How the biaxial strain in the (001) plane sets the volume per atom of TaSiGe (I4mm)

Calculations with PET-OMAD-S, run in UPET 0.3.1, are used to find the biaxial strain in the (001) plane that brings the volume per atom of TaSiGe (I4mm) to 15.48 Å³, allowing 0.02 Å³ either way. Only certain settings are open to the calculations here, namely -0.75, 0, +0.75 and +1.5 %.

We begin at 0 %, which yields 15.15 Å³. So far the value is too low. Since stretching a crystal usually gives it more volume, the next setting to try is +0.75 %, which gives 15.31 Å³. The linear estimate from the two latest runs is about +1.55 %. Running at +1.5 %, the nearest possible setting, gives 15.47 Å³. That lies within the tolerance, and no further runs are needed.